This page tracks a search through 11 crystals of space group P-6 that contain phosphorus for a shear modulus of 37 GPa within 1 GPa, with each candidate calculated separately in UPET at the PET-MAD-S 1.6 level. From previous calculations we already know the volume per atom of each candidate. These values are listed here.

```
candidate     volume per atom (Å³)
Ca3Ag3BiP2                   21.99
Ge3Sn3P5N3                   20.33
Ca3Ag3As2P                   20.84
TaNbP2                       18.16
Ca3Ag3AsP2                   20.41
Ge3Sn3P2N6                   17.34
Ca3Ag3SbP2                   21.54
Ca6Ag6SbAsP4                 21.00
Ge3Sn3P8                     26.45
Hf3Ru3As2P                   15.67
Ge3Sn3P6N2                   23.08
```

Among crystals of space group P-6 that contain phosphorus, a larger volume per atom has mostly gone together with a lower shear modulus in earlier results. We use this to choose the next candidate.

The first candidate is Hf3Ru3As2P, and its shear modulus comes out as 86 GPa. The target lies below this value. The next crystal should have a larger volume per atom, and Ge3Sn3P6N2, at 23.08 Å³, is chosen. Its result is 28 GPa. The linear estimate from the last two results is a volume per atom of about 21.93 Å³, so we take Ca3Ag3BiP2, whose volume per atom of 21.99 Å³ is nearest among those left. It gives 35 GPa. A linear estimate based on the last two results points to a volume per atom of about 21.68 Å³. Among the candidates still open, Ca3Ag3SbP2 (21.54 Å³) is nearest, giving 37 GPa. This is the crystal we were looking for, so the search ends here, after four runs.